### Adjusting the pressure to give TaCuAg2Te4 (P-42m) a chosen volume per atom

Here I looked for the pressure that gives TaCuAg2Te4 (P-42m) a volume per atom of 29.29 Å³, allowing a deviation of 0.20 Å³. All runs used r2SCANh in the unnamed code. One thing to be aware of is that the setting cannot be varied freely. Runs are possible at 0, 1.5, 3 and 6 GPa and at no other values.

Starting at 0 GPa, the value is 31.06 Å³.

The current result is too high, and pressure lowers the volume per atom. Putting those two together, the next setting to try was 3 GPa. It gave 28.05 Å³.

From the last two runs, a linear estimate gives about 1.8 GPa. Taking the nearest available setting, 1.5 GPa, the result is 29.35 Å³.

This result is within the tolerance, which ends the search.